# Finding the biaxial strain in the (0001) plane at which Ga6AsP5 (P3m1) reaches a wanted density

Using VASP with PBE, we search for the biaxial strain in the (0001) plane at which the density of Ga6AsP5 (P3m1) equals 4.14 g/cm³, allowing 0.01 g/cm³. Runs can be performed at -1, 0, +1 and +2 %, but not at any intermediate setting.

We start at 0 %, which gives 4.21 g/cm³.

The result so far is too high. Since stretching a crystal usually lowers its density, we move to +1 %, which gives 4.14 g/cm³.

This is within the tolerance, so the search ends here after two runs.